Identifying a crystal with a set volume per atom among crystals of space group R3m

We seek, among 12 crystals of space group R3m, a crystal whose volume per atom equals 10.6 Å³ to within 0.5 Å³. Each candidate is computed in turn with PBEsol+D3(BJ) in GPAW.

The mean atomic mass of each candidate is already known and listed below.

| candidate | mean atomic mass (u) |
|---|---|
| BeHgS2 | 68.43 |
| ZnSnN2 | 53.03 |
| AlBAs2 | 46.91 |
| Zn2SeS | 60.45 |
| GaInS2 | 62.17 |
| AlHgAsSe | 95.37 |
| ZnGeN2 | 41.51 |
| In2AsP | 83.88 |
| Lu2O3 | 79.59 |
| CdSiN2 | 42.13 |
| ZnSiN2 | 30.37 |
| MgZnSe2 | 61.91 |

The choice of candidates relies on a trend from earlier results for crystals of space group R3m: a higher mean atomic mass mostly goes with a larger volume per atom.

1. For AlHgAsSe, the first candidate, the calculated volume per atom is 24.8 Å³.
2. Next is AlBAs2, whose mean atomic mass of 46.91 u is lower. Its result is 17.7 Å³.
3. Since the value is too high, ZnSiN2 is tried next, having a lower mean atomic mass of 30.37 u. It yields 10.3 Å³.

This identifies the crystal sought, which concludes the search.